## Search over pressure for a set volume per atom of ZnCdSe2 (P3m1)

The task is to find the pressure for which the volume per atom of ZnCdSe2 (P3m1) equals 23.054 Å³, allowing 0.100 Å³. Runs are done with PBEsol in the unnamed code. Only 0, 2, 4 and 6 GPa can be run, and nothing else is available.

Starting at 0 GPa gives 25.148 Å³.

The result is too high, and pressure lowers the volume per atom. Moved to 2 GPa accordingly, which gives 24.332 Å³.

The last two runs, joined by a straight line, meet the target at roughly 5.1 GPa. Using 6 GPa, the nearest available, gives 23.034 Å³.

Inside the tolerance, so search finished. Total: three runs.